The question here is which share of Te replaced by S brings the bulk modulus of Cd4Te3Se (Amm2) to 44.9 GPa, with a tolerance of 0.8 GPa. The runs were done with r2SCAN in GPAW 26.7.0. We can run the calculations at 0, 33.3, 66.7 and 100 %, and at no other settings.

We start at 100 % and obtain 57.2 GPa. Since the first run already used a setting at the edge of the range and gave too high a value, only one direction is left. The run with 66.7 % gives 51.2 GPa. From the last two runs, a linear estimate places the target at about 32 %. At 33.3 %, the nearest available setting, we obtain 45.4 GPa. That is close enough to the target of 44.9 GPa, and the search stops.